**Target bulk modulus within crystals that contain aluminium**

Which of these 15 crystals that contain aluminium has a bulk modulus of 117.94 GPa, give or take 6.00 GPa? We work through them one by one with PET-OMat-S runs in UPET. For a start, here is the formation energy of each candidate from earlier calculations.

```
candidate            formation energy (eV/atom)
AlIn3SbAs3 (R3m)                        −0.2021
AlB3Bi2As2 (Cm)                          0.4593
Al4NiRu (R-3m)                          −0.3751
Sc2AlGaN4 (P-1)                         −1.2300
AlGa3SbAs2P (Cm)                        −0.2994
AlInSbN (P3m1)                          −0.0094
Al2CuAg (P4/mmm)                        −0.0564
AlGa8InSb10 (Pm)                        −0.1318
Al5AsP3N (Imm2)                         −0.5971
VAl4HgSe8 (F-43m)                       −0.6403
Sc4AlIn2N7 (R3m)                        −1.1674
La2Al3Fe (R-3m)                         −0.3130
AlB5P2N4 (Cm)                           −0.5311
Sc7AlN8 (P2/m)                          −1.8410
Al6Co3AgPt2 (P-3m1)                     −0.5682
```

In earlier results for crystals that contain aluminium, those with a higher formation energy mostly showed a lower bulk modulus. So we lean on the formation energy when choosing. The first run is AlB3Bi2As2, giving 76.46 GPa. That falls short. Trying a lower formation energy with AlInSbN (−0.0094 eV/atom) gives 64.44 GPa. The result for AlInSbN goes against the guide, so there is more at play than formation energy. We keep going. Since the result is too low, we look for a lower formation energy. Al6Co3AgPt2 has −0.5682 eV/atom. Its result is 153.17 GPa. The linear estimate points to a formation energy of about −0.3463 eV/atom. Closest among the rest is Al4NiRu, with −0.3751 eV/atom. Result: 114.49 GPa. That matches 117.94 GPa within the tolerance, so this is our crystal.